# Finding the right biaxial strain in the (0001) plane for a target basal-plane product of resistivity and mean free path in PdTe (NiAs type)

At which biaxial strain in the (0001) plane does the basal-plane product of resistivity and mean free path of PdTe (NiAs type) come to 11.45 ×10⁻¹⁶ Ω m², within 0.02 ×10⁻¹⁶ Ω m²? I tried to answer this with PBEsol calculations in VASP. Only the following settings could be computed: -1.5, -0.75, 0, +0.75 and +1.5 %.

At 0 %, the result is 11.71 ×10⁻¹⁶ Ω m².

Too high, but a single run does not show which way the value moves. A second run at +0.75 % gives 11.50 ×10⁻¹⁶ Ω m².

That step went the right way but not far enough, so I went further, to +1.5 %. It gives 11.45 ×10⁻¹⁶ Ω m².

This falls within the tolerance, and I stopped there.